For VSnSe4 (single layer), the density of states near the Fermi level should reach 0.372 states/eV per atom, give or take 0.004 states/eV per atom. The setting varied is the strain along a shortest lattice vector under uniaxial stress, and each run uses LDA in FLEUR. The crystal structures were relaxed with PBEsol before these calculations. Runs are available only at the following settings: -2, -1, 0, +1 and +2 %.

A first run at 0 % yields 0.405 states/eV per atom. The value is above the target, and a single run cannot tell the direction. A second run at +2 % gives 0.469 states/eV per atom. From a straight line through the two latest results, the target should be reached at roughly −1.0 %. At −1 %, the nearest setting available, the result is 0.381 states/eV per atom. That moved in the right direction, though not far enough. The next run, at −2 %, gives 0.361 states/eV per atom. Here the search runs out of settings. The result for −2 % and the result for −1 % sit on either side of 0.372 states/eV per atom, but neither is within the tolerance. Of the two, −1 % comes closest with 0.381 states/eV per atom. Joining the two results with a straight line reaches 0.372 states/eV per atom near −1.4 %.

Here is the full list of runs, kept in the order in which they were made.

```json
[
  {"strain (%)": 0, "DOS within 0.2 eV of the Fermi level (states/eV per atom)": 0.405},
  {"strain (%)": 2, "DOS within 0.2 eV of the Fermi level (states/eV per atom)": 0.469},
  {"strain (%)": -1, "DOS within 0.2 eV of the Fermi level (states/eV per atom)": 0.381},
  {"strain (%)": -2, "DOS within 0.2 eV of the Fermi level (states/eV per atom)": 0.361}
]
```